**Which pressure gives AlCu2Ag (F-43m) the required mean nearest-neighbour distance**

We search for the pressure that brings the mean nearest-neighbour distance of AlCu2Ag (F-43m) to 2.597 Å within 0.002 Å, using PBE in Quantum ESPRESSO. We can run calculations only at 0, 1.5, 3 and 6 GPa.

We start at 3 GPa and obtain 2.614 Å. The current result is too high, and pressure usually brings the atoms closer together. The search therefore tries 6 GPa next and obtains 2.596 Å.

That result meets the tolerance, and the search ends after two runs. Interpolating the results gives about 5.83 GPa for exactly 2.597 Å.